Here's a search through 9 crystals of space group I4/mmm for an effective hole mass of 0.54 mₑ (tolerance 0.09 mₑ). Each effective hole mass is an r2SCAN calculation in VASP, done one candidate at a time. Structural relaxation was done separately, with PBE, before any of these values were calculated.

From earlier calculations we already know the band gap of every candidate:

| candidate | band gap (eV) |
|---|---|
| Mg3ZnSe2S2 | 0.634 |
| Sr3Ti2O7 | 2.259 |
| Pb5Te4S | 0.720 |
| Mg4ZnO5 | 3.280 |
| Sc3In2N5 | 0.878 |
| SiPb2O4 | 1.715 |
| Li5Br4Cl | 5.931 |
| NaAgO | 1.552 |
| CsAgO | 1.789 |

Among crystals of space group I4/mmm, the earlier data show band gap and effective hole mass mostly rising together: a larger band gap usually means a larger effective hole mass. The choice of candidates follows that. I started with NaAgO, which gives 3.50 mₑ. Since the result is above the target, I picked a crystal with a smaller band gap, Pb5Te4S with 0.720 eV, and got 0.14 mₑ. Going by a straight line through the last two results, the target sits at roughly 0.819 eV in band gap. Next is Sc3In2N5 (0.878 eV), the closest match left, at 0.54 mₑ. This one meets the target of 0.54 mₑ, so the search ends here after three runs.